# A screen of films that contain copper by work function

The question here is which of 12 films that contain copper reaches a work function of 5.5 eV, within 0.1 eV. Candidates are calculated one after the other with AM05, using SIESTA.

Previous calculations provide the mean nearest-neighbour distance of each candidate. They are summarised in the table below.

| candidate | crystal structure | film | mean nearest-neighbour distance (Å) |
|---|---|---|---|
| CuO(101) | – | 8 Å, O at the surface | 1.86 |
| LiCu2Hg(0001) | – | 7 Å, Cu at the surface | 2.53 |
| Ni2Cu5Pt7(11-20) | – | 10 Å, Ni at the surface | 2.54 |
| CuPt(11-20) | – | 10 Å, Cu at the surface | 2.57 |
| Cu2Au2SiSn(001) | – | 13 Å, Si at the surface | 2.60 |
| Cu5Ag2Pt7(11-20) | – | 10 Å, Ag at the surface | 2.64 |
| NiCu3(111) | Cu3Au type | 4.1 Å | 2.42 |
| Cu3SeO2(101) | – | 8 Å, Se at the surface | 1.98 |
| AlCu6Sn(0001) | – | 8 Å, Al at the surface | 2.58 |
| NiCu2Sn(010) | P2_1/m | 4.3 Å | 2.51 |
| InCu2Sb(11-20) | P-6m2 | 8.4 Å | 2.58 |
| Cu2Au2SnSb(001) | – | 13 Å, Sb at the surface | 2.69 |

Among films that contain copper, earlier results suggest that the work function mostly falls as the mean nearest-neighbour distance rises. The search uses this to choose the next candidate. The first candidate is Cu2Au2SnSb(001), and its work function comes out as 4.5 eV. That is below the target. The next candidate therefore has a smaller mean nearest-neighbour distance: NiCu3(111), at 2.42 Å, which gives 4.9 eV. Drawing a straight line through the last two points gives a mean nearest-neighbour distance of roughly 2.02 Å for the target, and the nearest remaining candidate, Cu3SeO2(101) (1.98 Å), yields 5.1 eV. To bring the result up, the search picks a crystal with a smaller mean nearest-neighbour distance: CuO(101) (1.86 Å). It gives 5.5 eV. The search stops here, since this crystal is the one that was looked for.